The density of AlGaIn2N4 (P3m1) should come to 6.18 g/cm³, within 0.02 g/cm³. The question is which pressure achieves this, and PBE calculations in ABINIT 10.8.3 settle it. Runs were possible at a fixed set of values, namely 0, 3, 6, 9 and 12 GPa.

At 3 GPa, the first calculation yields 5.96 g/cm³.

A known effect guides the next step: pressure raises the density. The value so far is too low. So the search moves to 9 GPa. That run gives 6.18 g/cm³.

This result is close enough to the target of 6.18 g/cm³. The search is over after two runs.